We want to find the strain along [010] under uniaxial stress at which Pb3TeSe2 (Immm) has a band gap of 0.219 eV, to within 0.007 eV. The calculations use LDA in GPAW. For the structures, we relied on a prior relaxation with PBE. Keep in mind that the runs are limited to -2.4, -1.6, -0.8 and 0 %.

At 0 %, the first result is 0.304 eV. We started at the edge of the range and landed too high. From here the search can only go one way, so we try -0.8 %. This gives 0.267 eV. From a linear estimate, the target should lie near -1.84 %. The closest setting available is -1.6 %, giving 0.224 eV. That is within the tolerance, so the search ends here after three runs.